# Which of the crystals of space group P3m1 comes closest to the wanted effective hole mass

Which of 15 crystals of space group P3m1 has an effective hole mass of 0.21 mₑ, within 0.02 mₑ? The effective hole mass is calculated with PBE in FLEUR, one candidate at a time. Prior to the calculations, each structure was relaxed using PBEsol.

Earlier calculations give the minimum direct gap for every candidate. The values are as follows.

```
candidate  minimum direct gap (eV)
Ga2BP3                        0.91
Al3AsP2                       2.42
YScGaN3                       1.80
Al2SbAs                       0.33
CaMg2BiAs                     0.61
AlGaInP3                      1.16
Si3PbC4                       1.22
Al3As2P                       2.17
Pb2SeS                        1.14
NaSbTeSe                      0.37
Zn2HgSeS2                     0.64
ZnBeTeSe                      1.43
NaSbTe2                       0.45
Mg3SbP                        0.77
ScGaInN3                      1.80
```

Among crystals of space group P3m1, a larger minimum direct gap has mostly gone with a larger effective hole mass in earlier results. The choice of candidates follows this. For the first candidate, Pb2SeS, the calculated effective hole mass is 0.27 mₑ. A value above the target calls for a smaller minimum direct gap. The choice is Ga2BP3, whose minimum direct gap is 0.91 eV, and its result is 0.25 mₑ. By a linear estimate from the last two results, the target corresponds to a minimum direct gap near 0.45 eV. NaSbTe2, with 0.45 eV, is the closest remaining candidate and gives 0.13 mₑ. A straight line through the last two results puts the target at a minimum direct gap of about 0.76 eV. Of the remaining candidates, Mg3SbP is nearest, with 0.77 eV. It gives 0.26 mₑ. Joining the last two results by a straight line gives a minimum direct gap of about 0.65 eV for the target. Zn2HgSeS2, whose minimum direct gap is 0.64 eV, is the nearest remaining choice and gives 0.22 mₑ. This is the crystal sought. The search ends after five runs.